# Choosing the biaxial strain in the (10-10) plane for Ti2GaCuO6 (R3) to reach a set mean nearest-neighbour distance

This search looks for the biaxial strain in the (10-10) plane that brings the mean nearest-neighbour distance of Ti2GaCuO6 (R3) to 1.8987 Å, with a tolerance of 0.0010 Å, using PBEsol calculations run in VASP. We were able to run the calculations at -3.6, -2.4, -1.2 and 0 %, and at no other settings.

The first run, at 0 %, gives 1.9054 Å.
Because stretching a crystal usually moves its atoms apart, a result that is too high tells us which side of the range to try next. We therefore choose -1.2 % and obtain 1.8985 Å.
The result is close enough to the target of 1.8987 Å, and the search stops after two runs.